The task is to find, among 11 cadmium-doped crystals that contain oxygen, a crystal whose change in volume per atom is 1.886 % to within 0.100 %. Each candidate is calculated in turn with PBEsol, using GPAW. The following table shows the distance to the site's neighbours for each candidate, as obtained in earlier calculations.

```
candidate  crystal structure                                                                defect  mean distance to neighbours (Å)
TaBO4               I4_1/amd                                            Cd-doped, cell of 36 atoms                             2.06
NaScO2                  R-3m  Cd-doped, +4.5% biaxial strain in the (0001) plane, cell of 28 atoms                             2.56
MgZn3O4                 P3m1                                            Cd-doped, cell of 32 atoms                             2.14
ZnGeO3                   R-3                                            Cd-doped, cell of 40 atoms                             2.13
CoCO3                   R-3c                                            Cd-doped, cell of 40 atoms                             2.24
MgZnSiO4          I2_12_12_1                                            Cd-doped, cell of 28 atoms                             2.16
Sr3AlO4F              I4/mcm                                            Cd-doped, cell of 36 atoms                             2.08
ZnSnO3                   R-3                                            Cd-doped, cell of 40 atoms                             2.28
AlInCO                  P3m1                                            Cd-doped, cell of 36 atoms                             2.27
In2O3                   R-3c                                            Cd-doped, cell of 30 atoms                             2.26
LaYAl2O6                 R32                                            Cd-doped, cell of 40 atoms                             2.14
```

For cadmium-doped crystals that contain oxygen, earlier results suggest that a larger distance to the site's neighbours mostly goes with a smaller change in volume per atom. This trend helps us decide which candidate to try next. We begin the search with Cd-doped In2O3, obtaining a change in volume per atom of 0.575 %. Too low. A crystal with a smaller distance to the site's neighbours should bring us closer, so we try Cd-doped ZnGeO3 with 2.13 Å, which gives 1.899 %. At 1.899 %, the result for Cd-doped ZnGeO3 meets the target of 1.886 %, and the search is complete after two runs.